The search covers 13 crystals that contain calcium for a band gap of 4.80 eV ± 0.30 eV. Each candidate is calculated separately with DD-RSH-CAM in VASP. Structural relaxation was done separately, with r2SCAN, before these runs. Each candidate's mean atomic mass is known in advance:

```json
[
  {"candidate": "Sr2CaS3 (P-3m1)", "mean atomic mass (u)": 52},
  {"candidate": "CaCdF4 (P4/mmm)", "mean atomic mass (u)": 38},
  {"candidate": "SrCa2Te3 (P-3m1)", "mean atomic mass (u)": 92},
  {"candidate": "Ca2SeS (P-4m2)", "mean atomic mass (u)": 48},
  {"candidate": "SrCa2Se3 (P-3m1)", "mean atomic mass (u)": 67},
  {"candidate": "Ca2SiO4 (I4/mmm)", "mean atomic mass (u)": 25},
  {"candidate": "SrCaO2 (R-3m)", "mean atomic mass (u)": 40},
  {"candidate": "Ca3HfSnO7 (I4mm)", "mean atomic mass (u)": 44},
  {"candidate": "Ca2ZnO3 (P-3m1)", "mean atomic mass (u)": 32},
  {"candidate": "Sr2CaSe3 (P-3m1)", "mean atomic mass (u)": 75},
  {"candidate": "CaF2 (fluorite)", "mean atomic mass (u)": 26},
  {"candidate": "Sr2CaO3 (P-3m1)", "mean atomic mass (u)": 44},
  {"candidate": "SrCa2P2 (P-3m1)", "mean atomic mass (u)": 46}
]
```

Earlier results for crystals that contain calcium show that those with a higher mean atomic mass mostly have a smaller band gap. This guides the choice of the next candidate.

Starting with CaCdF4, the calculated band gap is 9.82 eV. SrCa2Se3 follows, chosen for its higher mean atomic mass of 67 u. Result: 3.51 eV. To raise the value, Ca2SeS (mean atomic mass 48 u, so lower) is tried: 4.92 eV. The target is met within the tolerance, and this crystal ends the search.